## Search over pressure for a wanted band gap of YGaN2 (P-4m2)

Calculations with r2SCAN in VASP determine the pressure that brings the band gap of YGaN2 (P-4m2) to 0.792 eV within 0.004 eV. Of all settings, only 0, 2.5, 5 and 7.5 GPa can be used for runs.

First run at 2.5 GPa gives 0.825 eV.
Too high, direction unknown from one run. Second run at 0 GPa gives 0.794 eV.
The search is complete after two runs, as this result lies within tolerance.